**Selection from crystals that contain tin on the basis of band gap**

This memo sets out a search among 11 crystals that contain tin for a band gap of 0.31 eV within 0.06 eV, calculating one candidate at a time with LDA in the unnamed plane-wave code. Values of volume per atom from earlier calculations are available for all candidates and are given here.

| candidate | volume per atom (Å³) |
|---|---|
| SnS (rock salt) | 23.03 |
| SnSe (P4mm) | 25.59 |
| SnS (Pnma) | 22.70 |
| SnO2 (Pbcn) | 11.62 |
| SnO2 (R-3m) | 12.12 |
| CsSnI3 (cubic perovskite) | 43.86 |
| Sn4SeS3 (Pm) | 23.38 |
| SnO2 (Pnma) | 10.59 |
| SnSe (Cmmm) | 25.05 |
| SnO2 (rutile) | 11.86 |
| Cu3Sn (Pmmn) | 13.36 |

In crystals that contain tin, earlier calculations show the band gap tending to be smaller when the volume per atom is larger. Candidates are chosen with this in mind.

The first calculation, for Sn4SeS3, yields 0.59 eV. The value exceeds the target. We therefore moved to SnSe (P4mm), whose volume per atom is larger at 25.59 Å³, and obtained 0.27 eV. The result lies within tolerance of the target of 0.31 eV, so the search closes with this crystal.